# Selection of a crystal with a given volume per atom from crystals that contain indium

It is to be determined which of 10 crystals that contain indium reaches a volume per atom of 8.7 Å³, with a tolerance of 0.8 Å³. The calculations are run one candidate at a time in UPET, with PET-OMAD-S. Known values of mean atomic mass for all candidates are given in the following table.

| candidate | structure | mean atomic mass (u) |
|---|---|---|
| La2InRh2 | P4/mbm | 119.69 |
| Ga2In5Sb7 | R3m | 111.85 |
| RbBaInP2 | P-4m2 | 79.91 |
| AlGaInB5N8 | Pm | 23.60 |
| AlGa2In2N5 | C222_1 | 46.61 |
| In4SbP3 | Amm2 | 84.25 |
| GaIn4P5 | Imm2 | 68.39 |
| TaVIn2O8 | Amm2 | 49.13 |
| InAs | NiAs type | 94.87 |
| AlGaIn2As4 | Pm | 78.25 |

Previous calculations on crystals that contain indium mostly show a larger volume per atom for those with a higher mean atomic mass. The search was guided accordingly.

First, In4SbP3 is tried, giving 27.5 Å³.

The value lies above the target, and a candidate with a lower mean atomic mass is taken: AlGaInB5N8 (23.60 u), which gives 8.2 Å³.

Since the result lies within the tolerance of the target, the search among the crystals is ended here, after two runs.